Calculations with PBE in GPAW 26.7.0 with local orbitals, done one candidate at a time, were used to find which of 8 crystals that contain titanium has a band gap of 1.33 eV, within 0.10 eV. Mean atomic mass is available for all candidates beforehand:

```
candidate   structure  mean atomic mass (u)
TiCoSi           Pnma                 44.96
ZrTiGe2O6        Amm2                 38.03
TiGaCu6        P4/mmm                 62.36
Ti2SnO6          C222                 34.49
TiSiCO6            P2                 20.44
TiSnS4           Imma                 49.14
TiO2             Pnma                 26.62
ZrTi2Si2Ge       Cmmm                 52.63
```

In crystals that contain titanium, the mean atomic mass and band gap have mostly moved in opposite directions in earlier results: a higher mean atomic mass, a smaller band gap. That is used to pick the next candidate. The first run, for TiGaCu6, gives 0.00 eV. That is below target. Next is TiSnS4, with a lower mean atomic mass of 49.14 u. Result: 0.00 eV. The result is too low. ZrTiGe2O6, whose mean atomic mass is 38.03 u and so lower, gives 2.46 eV. Linear estimate from the last two points: mean atomic mass about 43.13 u. Nearest candidate left: TiCoSi at 44.96 u. Result: 0.00 eV. Nothing found. Going by the data collected and the rule the search follows, the window for mean atomic mass is 38.03 u to 44.96 u, and no remaining candidate sits inside it. The nearest value came from ZrTiGe2O6: 2.46 eV.